Which of 15 crystals that contain gallium has a mean nearest-neighbour distance of 2.68 Å, within 0.02 Å? We calculate the mean nearest-neighbour distance for one candidate at a time, with PET-OMAD-S in UPET.

The table gives the known mean atomic mass of each candidate.

| candidate | mean atomic mass (u) |
|---|---|
| Al3GaSb2As2 (Cmm2) | 68.00 |
| GaInTe2 (Pmn2_1) | 109.94 |
| Ga3SbAs2 (I-4m2) | 80.13 |
| LiGa2Ir (Heusler) | 84.65 |
| Ga3InAs3P (Pm) | 72.47 |
| Ga2Ru (Fddd) | 80.17 |
| Ga3Pd7 (C2/m) | 95.41 |
| Ga4AsPN2 (I-42m) | 51.60 |
| Al2Ga3SbAs4 (Imm2) | 68.46 |
| Ga5SbAs4 (I-4m2) | 77.01 |
| Al4GaInAs4P2 (Pmm2) | 54.51 |
| Ga6Sb5P (Cm) | 88.18 |
| GaSn (Aem2) | 94.22 |
| Al5Ga2Sb2As5 (R3m) | 63.75 |
| ScAlGaN3 (I4mm) | 30.61 |

Among crystals that contain gallium, a higher mean atomic mass mostly goes with a larger mean nearest-neighbour distance, as earlier results show. This guides our next pick.

The first candidate is Ga2Ru. Its mean nearest-neighbour distance comes out as 2.55 Å. This is too low. So we pick a crystal with a higher mean atomic mass: GaSn, with 94.22 u. It gives 2.68 Å. That matches the target of 2.68 Å, and we stop here after two runs.